**Screening of crystals that contain strontium for a target maximum zone-centre phonon frequency without LO shift**

Among 10 crystals that contain strontium, one with a maximum zone-centre phonon frequency without LO shift of 300.2 cm⁻¹, within 30.0 cm⁻¹, is sought. The maximum zone-centre phonon frequency without LO shift is calculated for one candidate at a time at the LDA level with Quantum ESPRESSO.

Below, the candidates are given with the bulk modulus known from earlier calculations.

```
candidate	bulk modulus (GPa)
SrO (rock salt)	105.0
SrTe (rock salt)	39.4
SrF2 (fluorite)	85.5
SrS (rock salt)	58.6
SrSe (rock salt)	50.1
SrCl2 (fluorite)	44.2
SrIn2H2 (P-3m1)	45.0
BaSrTi2O6 (Fm-3m)	197.7
SrTiO3 (cubic perovskite)	203.0
Sr2CaF6 (P-3m1)	90.9
```

In previous results for crystals that contain strontium, the bulk modulus and the maximum zone-centre phonon frequency without LO shift tend to rise together, so a higher bulk modulus is taken to indicate a higher maximum zone-centre phonon frequency without LO shift when candidates are selected. The first candidate, SrTe, yields a maximum zone-centre phonon frequency without LO shift of 125.6 cm⁻¹. As the result is too low, SrS is calculated next, its bulk modulus of 58.6 GPa being higher. It yields 193.9 cm⁻¹. A linear estimate from the last two results puts the target near a bulk modulus of 88.5 GPa. The nearest remaining candidate, Sr2CaF6, with 90.9 GPa, yields 396.9 cm⁻¹. A straight line through the last two results places the target at a bulk modulus of about 75.5 GPa. Of the remaining candidates, SrF2 (85.5 GPa) lies closest and gives 300.6 cm⁻¹. With this value, the target of 300.2 cm⁻¹ is reached, and this crystal was taken as the answer after four runs.